# Search over biaxial strain in its plane for a target ionisation energy in Hf2TiSnS8 (single layer)

This record follows a search for the biaxial strain in its plane that brings the ionisation energy of Hf2TiSnS8 (single layer) to 6.92 eV, within 0.01 eV. All runs used HSE06 in VASP. The atomic positions and cell shapes were taken from a prior relaxation with PBEsol. Keep in mind that runs exist for 0, +0.8, +1.6 and +3.2 % only.

The first run, at 0 %, gives 6.85 eV. With the first run at the edge of the range and its value too low, there is just one direction left. We continue with +1.6 % and obtain 6.99 eV. From a linear estimate based on the last two runs, the target should lie at about +0.80 %. Running at +0.8 %, the closest available setting, gives 6.92 eV. That is close enough to the target of 6.92 eV, and the search ends after three runs.

The following table gathers the runs discussed above and keeps the order in which they were made.

| strain (%) | ionisation energy (eV) |
|---|---|
| 0 | 6.85 |
| 1.6 | 6.99 |
| 0.8 | 6.92 |